The aim is to find, among 11 films with (110) faces, one with a surface energy of 1.66 J/m² (tolerance 0.07 J/m²). Each candidate is calculated in turn with PBEsol in GPAW 26.7.0.

The table lists the mean nearest-neighbour distance of each candidate, taken from earlier calculations.

| candidate | crystal structure | film | mean nearest-neighbour distance (Å) |
|---|---|---|---|
| TiGaNiRu(110) | P4mm | 6.5 Å | 2.492 |
| LuAlNiRe(110) | F-43m | 6.7 Å | 2.605 |
| Ti2Al3Co(110) | P4mm | 6.1 Å | 2.545 |
| Al2CoAg(110) | P4/mmm | 4.0 Å | 2.513 |
| Li2GaPt(110) | F-43m | 6.3 Å | 2.520 |
| InCuTe2(110) | I-42d | 6.5 Å | 2.569 |
| MgCuBi(110) | half-Heusler | 4.5 Å | 2.600 |
| TaAlRu2(110) | P4/mmm | 4.4 Å | 2.557 |
| Cs2PdPt2Se4(110) | Fmmm | 11.4 Å | 2.675 |
| TaC(110) | zinc blende | 10.2 Å | 2.038 |
| AlFe(110) | CsCl type | 10.1 Å | 2.455 |

Earlier results show that, for films with (110) faces, the surface energy is mostly lower when the mean nearest-neighbour distance is larger. This guides which candidate comes next.

We start with Cs2PdPt2Se4(110), which gives 0.81 J/m². Since the value is too low, we pick TiGaNiRu(110) with its smaller mean nearest-neighbour distance (2.492 Å) and obtain 1.88 J/m². The last two results, joined by a straight line, suggest a mean nearest-neighbour distance of roughly 2.530 Å. The remaining candidate nearest to it, Li2GaPt(110) at 2.520 Å, yields 1.09 J/m². Below the target, hence Al2CoAg(110) next, whose mean nearest-neighbour distance of 2.513 Å is smaller. Result: 1.69 J/m². The result is within tolerance, so this is the crystal sought, and the search ends after four runs.